# Crystals of three elements: selection by Debye temperature

This search looks for a crystal among 11 crystals of three elements whose Debye temperature comes to 528.77 K, to within 20.00 K. Each is calculated in turn with r2SCAN+D3(BJ)-ATM in the unnamed code. Mean nearest-neighbour distance of the candidates, from earlier calculations:

```
candidate         mean nearest-neighbour distance (Å)
GaIn2N3 (Cm)                                    2.030
Ga2SbAs (P3m1)                                  2.505
In2SeS (Pmn2_1)                                 2.566
AlIn2N3 (Cm)                                    1.995
TiSiO4 (F-43m)                                  1.647
In4Bi3Sb (P-43m)                                2.871
Ge3Sn3N8 (R-3m)                                 1.969
ZrHf3N4 (Cmmm)                                  2.250
In4SbN3 (P-43m)                                 2.294
Au2BrF (I4_1md)                                 2.170
Al3Sb2As (P3m1)                                 2.564
```

Among crystals of three elements, earlier results link a larger mean nearest-neighbour distance to a lower Debye temperature in most cases. The search uses this to pick the next candidate.

Run 1, Ge3Sn3N8: 656.15 K. Result too high. Next candidate ZrHf3N4, mean nearest-neighbour distance 2.250 Å, larger than before. Result 535.97 K. That matches the target of 528.77 K, so this crystal is the answer. Search closed after two runs.